**Setting the volume per atom of ZrO2 (fluorite) by varying the pressure**

For ZrO2 (fluorite), we look for the pressure that brings the volume per atom to 11.33 Å³, within 0.03 Å³. The runs are done with SevenNet-0 in SevenNet 0.13.0. Runs can only be done at 0, 2.5, 5, 7.5 and 10 GPa. Nothing in between is available.

The search begins at 0 GPa, with a result of 11.38 Å³. We know that pressure lowers the volume per atom. With the value so far too high, the next setting to try is 5 GPa. It gives 11.14 Å³. With the target bracketed by 0 GPa and 5 GPa, the next setting is 2.5 GPa. The result is 11.25 Å³. No available setting meets the tolerance. The neighbours 0 GPa and 2.5 GPa bracket 11.33 Å³, and of these 0 GPa comes closest at 11.38 Å³. Linear interpolation puts the target near 1.0 GPa.